### Screening of films that contain oxygen by ionisation energy

The ionisation energy was to come to 4.6 eV, within 0.1 eV, for one of 11 films that contain oxygen. The candidates were calculated singly with LDA in SIESTA. The candidates, with their mean nearest-neighbour distance from earlier calculations, were as follows.

| candidate | crystal structure | film | mean nearest-neighbour distance (Å) |
|---|---|---|---|
| TaVO5(010) | P2_1/m | 5.6 Å | 1.765 |
| MgZnO2(110) | P4/mmm | 10.6 Å | 2.088 |
| HfSO(001) | P2_13 | 8.4 Å | 2.125 |
| ZrHfO4(010) | Pc | 15.1 Å | 2.048 |
| SrWO4(001) | I4_1/a | 8.9 Å | 1.903 |
| MgO(110) | rock salt | 13.4 Å | 2.049 |
| LiGaO2(010) | Pna2_1 | 9.6 Å | 1.832 |
| TiO2(100) | rutile | 4.6 Å | 1.809 |
| HfTiO4(100) | I-4m2 | 9.7 Å | 1.909 |
| HfO2(010) | P2_1/c | 10.4 Å | 2.007 |
| ZrO2(010) | – | 8 Å, Zr at the surface | 2.009 |

For films that contain oxygen, a larger mean nearest-neighbour distance had mostly gone with a lower ionisation energy in earlier results, and this was used to decide which candidate to try.

1. First, ZrHfO4(010) was calculated: 7.2 eV.
2. Being too high, the result pointed to a larger mean nearest-neighbour distance. MgZnO2(110) (2.088 Å) was calculated next and gave 4.6 eV.

This one fell within the tolerance and was taken as the result of the search for 4.6 eV.